# Effective hole mass among single layers that contain selenium

Target: effective hole mass of 0.184 mₑ, tolerance 0.020 mₑ, among 11 single layers that contain selenium. Effective hole mass is computed per candidate, using PBE+D3(BJ) in VASP. Earlier calculations supply minimum direct gap for all candidates, listed below.

```
candidate	minimum direct gap (eV)
ZrSnSe3S	0.995
Al6Te3Se2S	1.540
PtSnSeS3	1.615
Mo2Se3S	1.573
WMo2Se2S4	1.721
Sc2BiSbTe2Se4	1.408
ZrSe2	1.096
GaIn3Te2Se2	1.247
Hf2Sn2Se5S3	1.249
ZrHf3Se8	0.462
Hf2SeS3	0.898
```

Earlier results on single layers that contain selenium show a trend: where minimum direct gap is larger, effective hole mass is mostly larger. Candidates are chosen with this in mind.

Starting with Mo2Se3S, the effective hole mass comes out as 0.652 mₑ. Result too high. Next candidate Hf2Sn2Se5S3, minimum direct gap 1.249 eV, smaller than before. Result 0.325 mₑ. Straight-line estimate for minimum direct gap: 1.109 eV. Of the remaining crystals, ZrSe2 (1.096 eV) comes closest. Result 0.172 mₑ. This crystal meets the target within tolerance. The search stops here.